### Strain along [1-100] under uniaxial stress as a route to a target band gap in Al2GaIn2P5 (R3m)

The strain along [1-100] under uniaxial stress is varied until the band gap of Al2GaIn2P5 (R3m) comes to 1.06 eV, within 0.01 eV. The runs use WC in SIESTA. Relaxation of the structures was done earlier, using r2SCAN. Runs can only be done at 0, +1.2, +2.4 and +3.6 %.

At 0 %, the first value is 1.15 eV.
The result of the first run, taken at an end of the available settings, is too high. This leaves the settings on one side only. With +2.4 %, the calculation gives 0.96 eV.
A straight line through the last two points crosses the target at about +1.1 %. Of the available settings, +1.2 % is nearest. It gives 1.06 eV.
This meets the target. At +1.2 % the value is 1.06 eV, close enough to 1.06 eV. It took three runs.